Target volume per atom for KSrCO3F (P-6m2): search over strain along [0001] under uniaxial stress

For KSrCO3F (P-6m2), the strain along [0001] under uniaxial stress is varied until the volume per atom comes to 15.68 Å³ within 0.01 Å³. Runs use UPET 0.3.1 with PET-MAD-S 1.6+D3(BJ). Each run must use one of the following settings: -0.75, 0, +0.75 and +1.5 %.

Starting at 0 %, the result is 15.77 Å³.

It is known that stretching a crystal usually gives it more volume. As the value so far is too high, -0.75 % is chosen next and yields 15.68 Å³. That is close enough to 15.68 Å³, and no further runs are made.